This section follows a search for the biaxial strain in the (100) plane that brings the volume per atom of K3TaNb2O9 (Amm2) to 13.039 Å³, with a tolerance of 0.040 Å³, based on PBEsol runs in VASP 6.6.1. Runs are available at 0, +1.5, +3 and +4.5 % and at no other settings, which means the setting in question can only be one of these.

The first run, at 0 %, gives 12.768 Å³. It is known that stretching a crystal usually gives it more volume. With the current value too low, this pointed the search toward +1.5 %, and the run there gave 13.060 Å³. The run at +1.5 %, with 13.060 Å³, meets the target of 13.039 Å³, and the search ends after two runs. An interpolation between the runs places the exact value of 13.039 Å³ at roughly +1.39 %.